## Crystals that contain selenium: screening by mean nearest-neighbour distance

Candidates are 15 crystals that contain selenium. Want mean nearest-neighbour distance at 1.8421 Å, within 0.0400 Å. PBEsol in VASP, one at a time. Mean atomic mass for all candidates, known beforehand:

```
candidate             mean atomic mass (u)
Zn2TeSe (Cm)                         84.33
TaCuSe3 (Amm2)                       96.28
Hg4SeS3 (P3m1)                      122.19
Na4TiZn2SnSe6S2 (Cm)                 57.95
Mg4CdSe4S (Imm2)                     55.76
GaIn6Te6Se (R3m)                    114.52
Ga2Se3 (R-3c)                        75.27
Sr2SeSO6 (Pm)                        38.23
SnPb2SeS2 (P-3m1)                   112.70
Pb4Se3S (I4/mmm)                    137.22
LuBSe3 (R-3c)                        84.54
Na3BSe3 (C2/c)                       45.24
Zn3Hg3Te4Se2 (Cm)                   122.19
Zn8TeSe7 (R3m)                       75.21
VPt2Te2Se4 (C2/m)                   112.47
```

Among crystals that contain selenium, earlier results link a higher mean atomic mass to a larger mean nearest-neighbour distance in most cases. The choice follows this.

1. Ga2Se3 first. Result: 2.5261 Å.
2. Over target, so lower mean atomic mass next. Candidate Sr2SeSO6, mean atomic mass 38.23 u. Result: 1.8234 Å.

This crystal is the one we wanted. Search done after two runs.